Matching a target band gap within crystals that contain indium

The task is to find, among 12 crystals that contain indium, one with a band gap of 1.10 eV within 0.06 eV. Each candidate is calculated in turn with GLLB-SC in GPAW. The crystal structures were relaxed beforehand with another method, PBE+D3(BJ).

Known in advance is the mean atomic mass of every candidate:

```
candidate    structure  mean atomic mass (u)
Ga3InS4           P3m1                  56.5
GaIn3Te2Se2         Cm                 103.4
InSe          P6_3/mmc                  96.9
GaInTeSe            Cm                  97.8
InTe             P-6m2                 121.2
GaIn3Se3S         P3m1                  85.4
In2S3            P-3m1                  65.2
InBr3             C2/m                  88.6
GaInSe2         P6_3mc                  85.6
InBiSe3            R3m                 112.1
InS               C2/m                  73.4
GaIn3Se2S2        P3m1                  79.5
```

For crystals that contain indium, earlier results suggest that a higher mean atomic mass mostly comes with a smaller band gap. The candidates are picked with this in mind. The first candidate is GaIn3Se2S2, with a band gap of 1.29 eV. Above the target: a higher mean atomic mass is needed, and GaIn3Se3S, at 85.4 u, gives 1.07 eV. The search therefore ends here, after two runs, with the crystal that reaches 1.10 eV.